## The biaxial strain in its plane at which ZrTiP2Cl2 (single layer) reaches the wanted mean nearest-neighbour distance

You wanted to know what biaxial strain in its plane brings the mean nearest-neighbour distance of ZrTiP2Cl2 (single layer) to 2.5142 Å, give or take 0.0010 Å. I ran PET-OMAD-S calculations in UPET to find out. The set-up only allows runs at 0, +0.5, +1 and +2 %, so I can't check any intermediate values.

A first calculation at 0 % came out at 2.4906 Å. Because stretching a crystal usually moves its atoms apart, a value that is too low tells you which side of the range to search. I therefore went to +1 % and got 2.5025 Å. Going by a straight line through the two most recent runs, the target should lie near +1.98 %. I used the nearest available setting, +2 %, which gave 2.5139 Å. That falls within the tolerance, so no further runs were needed.